The task is to find, among 8 crystals that contain cadmium, a crystal with a formation energy of -0.4203 eV/atom give or take 0.0090 eV/atom. We work through the candidates one by one, using LDA in SIESTA.

For each candidate, the mean nearest-neighbour distance is already known from earlier calculations. The values are collected in the following table.

| candidate | mean nearest-neighbour distance (Å) |
|---|---|
| ZnCdSe2 (P-4m2) | 2.49 |
| Mg2CdHg2Te5 (I-4m2) | 2.79 |
| Li2CdGe (Heusler) | 2.70 |
| CdSnAsP (R3m) | 2.52 |
| ZnCd4Te2S3 (I4mm) | 2.58 |
| CdPbTe2 (Cm) | 3.04 |
| Cd3Te2S (Cm) | 2.62 |
| ZnCdHgS3 (P3m1) | 2.39 |

When choosing among crystals that contain cadmium, it helps that a larger mean nearest-neighbour distance has mostly gone with a higher formation energy in earlier results for such crystals. We let this guide the search. We begin with Cd3Te2S, which gives -0.3941 eV/atom. The result is above the target. We therefore move to a smaller mean nearest-neighbour distance and try ZnCd4Te2S3 (2.58 Å), which gives -0.4286 eV/atom. So this crystal is the one we were searching for, and we can stop here.